### A target mean nearest-neighbour distance among crystals that contain rhodium

Calculations with MACE-MPA-0 in MACE 0.3.16 are made, candidate by candidate, to find which of 10 crystals that contain rhodium reaches a mean nearest-neighbour distance of 2.591 Å within 0.020 Å. The table below lists the known mean atomic mass of each candidate.

```
candidate   structure  mean atomic mass (u)
Al8NiRhIr2       C222                    63
Cu6PdRhN2      P4/mmm                    62
Hf2VRh         P4/mmm                   128
TaAl3Rh2         P4mm                    78
RhIr3O8          Cmmm                    67
BaSrRhO4         I4mm                    56
Co3PtRh           R3m                    95
Cu3AgRh2           Pm                    84
Cu2Rh          I4/mmm                    77
BaRh2As2       I4/mmm                    99
```

A trend is known from earlier results for crystals that contain rhodium: a higher mean atomic mass mostly goes with a larger mean nearest-neighbour distance. It is applied here to guide the choice. The first candidate is Hf2VRh, with a calculated mean nearest-neighbour distance of 2.842 Å. As the last value lies above the target, BaRh2As2, with a lower mean atomic mass of 99 u, follows. It yields 2.681 Å. A straight line through the last two results puts the target at a mean atomic mass of about 83 u. Of the remaining candidates, Cu3AgRh2 comes nearest (84 u) and gives 2.615 Å. The last two results, joined by a straight line, point to a mean atomic mass of about 79 u. The candidate TaAl3Rh2, with 78 u, lies closest and gives 2.585 Å. This is the crystal that was looked for. The search is concluded after four runs.